Goal: find which of 13 crystals that contain tungsten has a formation energy of -0.416 eV/atom, within 0.050 eV/atom. We calculate the formation energy one candidate at a time with r2SCAN in VASP 6.6.1.

Below is the volume per atom per candidate, as found in earlier calculations.

| candidate | structure | volume per atom (Å³) |
|---|---|---|
| TiAl6W | Cmmm | 15.09 |
| HfW | P4/mmm | 18.52 |
| NbW7 | P-4m2 | 16.41 |
| Zr4HfPd2WSi8 | Cm | 16.31 |
| TaW6 | C2/m | 16.21 |
| V4WMoO16 | C2 | 12.92 |
| CoPt2W2Si4 | P3m1 | 15.77 |
| Ta2W3 | Fmmm | 16.66 |
| WSiGe | Fdd2 | 14.23 |
| WMoSi4 | Cmmm | 13.41 |
| Ta3WN2 | Imm2 | 12.88 |
| TiAl6W | C2/m | 15.11 |
| Ag3W5 | C2/m | 16.35 |

Among crystals that contain tungsten, a larger volume per atom mostly goes with a higher formation energy in earlier results. We use that to guide the choice.

We started with TaW6. Its formation energy comes out at -0.050 eV/atom.

The last result is above the target, so the search moves to a smaller volume per atom. TiAl6W (C2/m), with 15.11 Å³, gives -0.334 eV/atom.

Drawing a straight line through the two latest points suggests a volume per atom near 14.79 Å³. So next is TiAl6W (Cmmm) (15.09 Å³): -0.337 eV/atom.

Too high, so we chose WSiGe, with a smaller volume per atom of 14.23 Å³. It gives 0.089 eV/atom.

That went the wrong way for WSiGe. Volume per atom clearly isn't the whole story, but the search goes on. Since the value exceeds the target, the next candidate is Ta3WN2, whose volume per atom is smaller at 12.88 Å³. Its result is -0.782 eV/atom.

A straight line through the last two results puts the target at a volume per atom of about 13.45 Å³. Of those left, WMoSi4 (13.41 Å³) is closest, and it gives -0.385 eV/atom.

That settles it: this is the crystal we were looking for.